**Finding the pressure that gives Ba3Ti2SnO9 (P4/mmm) a chosen lattice parameter c**

We look for the pressure at which Ba3Ti2SnO9 (P4/mmm) has a lattice parameter c of 12.0100 Å. A result within 0.0200 Å of this counts as a match. All runs use PBE in GPAW 26.7.0. Before we look for an answer, keep in mind that calculations can only be run at a fixed set of settings, namely 0, 4, 8 and 16 GPa.

We begin at 0 GPa. This first run gives 12.2087 Å. At this point the result is too high. Here a basic fact helps us: pressure usually shortens the lattice parameters. Following it, we choose 4 GPa for the next run and obtain 12.1105 Å.

If we draw a straight line through the last two results, it meets the target at roughly 8.1 GPa. We take the closest available setting, 8 GPa, and get 12.0229 Å. Because this is within the tolerance, the search is finished after three runs.

The following table gathers the runs we have just walked through, from first to last.

```
pressure (GPa)    c (Å)
0               12.2087
4               12.1105
8               12.0229
```